This entry seeks the strain along [100] under uniaxial stress at which CdPb5Te6 (C2/m) has a transverse strain of 0.670 %. A deviation of 0.070 % is accepted. The runs use PBEsol in VASP 6.6.1. The permitted settings are -2, -1, +1 and +2 %. Runs at other settings are not possible.

Starting at +2 % gives a value of −0.676 %. The value so far is too low. It is known that a crystal that is stretched in one direction usually shrinks across it. The next setting is chosen on the side this points to. That setting is −1 %. It gives 0.324 %. A straight line through the last two runs reaches the target at about −2.0 %. The nearest available setting is −2 %. It gives 0.670 %. This lies within the tolerance, and the search ends.